The task is to find the biaxial strain in the (10-10) plane that brings the mean nearest-neighbour distance of AlGa2Sb3 (P3m1) to 2.6702 Å within 0.0008 Å. To this end, calculations were performed with PET-MAD-S 1.6 in UPET. The runs are restricted to -1, 0, +1 and +2 %, and no other settings are available.

The initial run was made at 0 % and produced 2.6615 Å. The value obtained so far is too low. Since stretching a crystal usually moves its atoms apart, the next run was made at +1 %, which gives 2.6677 Å.

The last step went in the right direction but not far enough, so the next run was made further on, at +2 %. It gave 2.6719 Å. No setting was found. The settings +1 % and +2 % are neighbours, and their results enclose the target of 2.6702 Å, but each lies outside the tolerance. The result of +2 %, 2.6719 Å, is the closer one. By linear interpolation, the target corresponds to approximately +1.6 %.